The gap between filled and empty levels of point defects in crystals that contain chlorine and the choice of a crystal

Among 11 point defects in crystals that contain chlorine, one with a gap between filled and empty levels of 4.734 eV, within 0.040 eV, is sought. Candidates are calculated one at a time with r2SCAN in the unnamed plane-wave code. Earlier calculations supply the change in volume per atom of the candidates, which the table below collects.

| candidate | crystal structure | defect | change in volume (%) |
|---|---|---|---|
| Hg3S2Cl2 | I2_13 | 12.5% Se | 0.7 |
| SrBiClO2 | Cmcm | 16.7% Se | 0.8 |
| Ag5PS4Cl2 | Amm2 | Si-doped, cell of 48 atoms | 0.0 |
| Ac2BrClO2 | P4mm | I-doped, cell of 24 atoms | 3.8 |
| KCl | rock salt | Se-doped, cell of 32 atoms | 1.5 |
| Cd2AgCCl | P4mm | Hg-doped, cell of 30 atoms | 1.1 |
| Li6BrClO2 | P4/mmm | Mn-doped, cell of 30 atoms | 3.8 |
| K2PdCl4 | P4/mmm | Sr-doped, cell of 28 atoms | −2.3 |
| Cs2SnCl6 | Fm-3m | Sc-doped, cell of 36 atoms | −0.5 |
| Th2BrN2Cl | P2_1/m | Te-doped, cell of 24 atoms | 2.5 |
| Rb2MnCl6 | Fm-3m | I-doped, cell of 36 atoms | 2.7 |

Since earlier results for point defects in crystals that contain chlorine mostly pair a larger change in volume per atom with a larger gap between filled and empty levels, the search is steered accordingly.

The search starts with Te-doped Th2BrN2Cl, which gives 0.060 eV. Since the result is too low, I-doped Ac2BrClO2 is taken next, with its larger change in volume per atom of 3.8 %. It gives 4.715 eV. The crystal sought is thus found, its value meeting the target of 4.734 eV within the tolerance.